Tuning the c-axis thermal expansion coefficient at 300 K of CaMg2Bi2 (P-3m1) by pressure

This workflow looks for the pressure that brings the c-axis thermal expansion coefficient at 300 K of CaMg2Bi2 (P-3m1) to 19 ×10⁻⁶/K, allowing a deviation of 1 ×10⁻⁶/K, and answers the question with PET-OMAD-S calculations in UPET 0.3.1. Calculations are limited to a fixed set of settings, namely 0, 1, 2 and 4 GPa.

The first run, at 0 GPa, gives 27 ×10⁻⁶/K.

With the starting setting at the edge of what is available and its result above the target, the search can only proceed in one direction. It moves to 2 GPa, where the calculation returns 18 ×10⁻⁶/K.

This result lies within the tolerance around the target of 19 ×10⁻⁶/K, so the search stops here after two runs.

An interpolation between the calculated points places the exact value of 19 ×10⁻⁶/K at about 1.78 GPa.